For ZrS2 (CdI2 type) we search for the number of layers that gives a band gap of 1.10 eV within 0.01 eV. Each run is a PBE+D3(BJ) calculation in VASP 6.6.1. The setup allows runs at 1, 2, 3 and 4 layers and at nothing in between.

A first calculation at 3 layers yields 0.97 eV. We are below the target and do not yet know which way to move. So the next run is at 4 layers, which gives 0.89 eV. Going the other way this time, we run at 2 layers and obtain 1.00 eV. Right direction, too small a step. So we continue to 1 layer and get 1.09 eV. That meets the target of 1.10 eV within the tolerance, so no further runs are needed.

Below is the full list of runs, in the same order as they were made.

```
layers,band gap (eV)
3,0.97
4,0.89
2,1.00
1,1.09
```